Finding the biaxial strain in the (010) plane at which Ni2SiGe (Pmc2_1) reaches a target in-plane stress

We search for the biaxial strain in the (010) plane at which the in-plane stress of Ni2SiGe (Pmc2_1) equals 1.05 GPa within 0.20 GPa, using PET-MAD-S 1.6 in UPET 0.3.1. Runs can only be done at -1, -0.5, +0.5 and +1 %. Nothing in between is available.

The search begins at -1 %, with a result of -2.36 GPa.

So far the result is too low. It is known that more stretching needs more tensile stress. This points to +0.5 % as the next setting, and it gives 1.08 GPa.

This lies within the tolerance, and the search ends.